At which biaxial strain in the (001) plane does the volume per atom of AlCdAgTe3 (Cm) reach 32.81 Å³, within 0.04 Å³? This is answered by calculations with HSE06 in VASP. The setting can take only the values -0.8, 0, +0.8 and +1.6 %, and each run uses one of these.

The first run, at +0.8 %, gives 32.59 Å³.

Result so far: too low. Physical basis for the next step: stretching a crystal usually gives it more volume. Next setting: +1.6 %, giving 32.82 Å³.

The result lies within the tolerance of the target value, and the search stops after two runs.